### On the strain along [1-100] under uniaxial stress required for a given minimum direct gap in Bi2Te2Se (R-3m)

This page records a search for the strain along [1-100] under uniaxial stress that brings the minimum direct gap of Bi2Te2Se (R-3m) to 0.279 eV (tolerance 0.006 eV), using optB88-vdW as implemented in VASP 6.6.1. Structural relaxation was carried out beforehand with HSE06+D3, and the resulting structures were used without further change. The available settings are limited to -1.5, -0.75, 0, +0.75 and +1.5 %.

The value obtained at 0 %, the starting point, is 0.240 eV. Being below the target, the first value does not by itself indicate how to proceed, so +0.75 % is tried next and gives 0.205 eV. Fitting a straight line to the two most recent points suggests about −0.84 %. The closest setting that can be used is −0.75 %, where the result is 0.258 eV. A linear estimate from the last two results places the target near −1.34 %, so the next run is made at −1.5 %, yielding 0.278 eV. This result is close enough to the target, within the stated tolerance, and the search ends at this point.